The task is to find the strain along [0001] under uniaxial stress at which Ga3AlN4 (P3m1) has a mean nearest-neighbour distance of 1.919 Å, to within 0.001 Å. Calculations with r2SCAN, performed in VASP, provide the answer. Each run must use one of the following settings: -1.6, -0.8, 0, +0.8 and +1.6 %.

The first run, at 0 %, gives 1.925 Å. Because the current value is too high and stretching a crystal usually moves its atoms apart, the setting is moved accordingly. The run at -0.8 % gives 1.922 Å. According to a straight line through the last two points, the target lies at roughly -1.60 %. At -1.6 %, the nearest available setting, the value is 1.919 Å. This result lies within the tolerance of the target, and the search ends here.